### Search over pressure for a target volume per atom in La2YTi3O9 (P-3m1)

Calculations with PBE in VASP 6.6.1 determine at which pressure the volume per atom of La2YTi3O9 (P-3m1) comes to 11.99 Å³ within 0.03 Å³. The available settings are limited to 0, 2, 4, 6 and 8 GPa.

At 8 GPa, the first calculation yields 11.69 Å³. The current value is too low. Since pressure lowers the volume per atom, the next run uses 6 GPa and gives 11.80 Å³. The last two runs define a straight line that meets the target at about 2.5 GPa. We therefore calculate at 2 GPa, the nearest option, which gives 12.04 Å³. The runs at 2 GPa and 6 GPa fall on either side of the target. We choose 4 GPa, between them, and find 11.91 Å³. The target of 11.99 Å³ falls between the results of the adjacent settings 2 GPa and 4 GPa. Both miss the tolerance, so the search finds no suitable setting. The best of the two is 2 GPa, which gives 12.04 Å³, and a straight line between the results meets the target at about 2.8 GPa.